The question addressed is which of 14 crystals of four elements has a formation energy of -1.6610 eV/atom, within 0.1000 eV/atom. The formation energy is calculated one candidate at a time with PBEsol in GPAW 26.7.0. Known values of the mean atomic mass are available for every candidate, as listed here.

<table>
<tr><th>candidate</th><th>structure</th><th>mean atomic mass (u)</th></tr>
<tr><td>CoNiSi2Ge2</td><td>R-3m</td><td>53.2</td></tr>
<tr><td>BeCd2Te2Se</td><td>P3m1</td><td>94.7</td></tr>
<tr><td>Ca2TiSnO6</td><td>P4mm</td><td>34.3</td></tr>
<tr><td>LiMnAgS2</td><td>I-4m2</td><td>46.8</td></tr>
<tr><td>Nb2Mo2As3C</td><td>P3m1</td><td>76.8</td></tr>
<tr><td>KAg2SbTe4</td><td>I-42m</td><td>110.9</td></tr>
<tr><td>Ba2ScNbO6</td><td>P4/mmm</td><td>50.9</td></tr>
<tr><td>Ga2In3Sb3As2</td><td>Cm</td><td>99.9</td></tr>
<tr><td>MgZnCdO3</td><td>P1</td><td>41.7</td></tr>
<tr><td>AuAsP2O7</td><td>C2</td><td>40.5</td></tr>
<tr><td>Cs2Cu2Br3Cl3</td><td>Fmm2</td><td>73.9</td></tr>
<tr><td>ZrHfAsC</td><td>P4/mmm</td><td>89.2</td></tr>
<tr><td>LiBiPCl</td><td>Pmn2_1</td><td>70.6</td></tr>
<tr><td>LuZnAgP2</td><td>P3m1</td><td>82.0</td></tr>
</table>

Earlier results for crystals of four elements show that those with a higher mean atomic mass mostly have a higher formation energy. This trend is used to guide the choice of candidates.

A first calculation was made for ZrHfAsC, giving -0.5909 eV/atom.

The last result lies above the target, which points to a crystal with a lower mean atomic mass. CoNiSi2Ge2, at 53.2 u, produces -0.3736 eV/atom.

Contrary to the rule of thumb, CoNiSi2Ge2 gave a value further from the target, which shows that the mean atomic mass does not decide the matter alone. The search was then continued. Since the result was too high, Ca2TiSnO6 was chosen next for its lower mean atomic mass of 34.3 u. A value of -2.6798 eV/atom was obtained.

From a straight line through the last two points, the target is expected at a mean atomic mass of about 42.6 u. The run was made for MgZnCdO3, whose mean atomic mass of 41.7 u is closest, giving -1.6957 eV/atom.

With this result, the crystal sought is identified, and the search is stopped.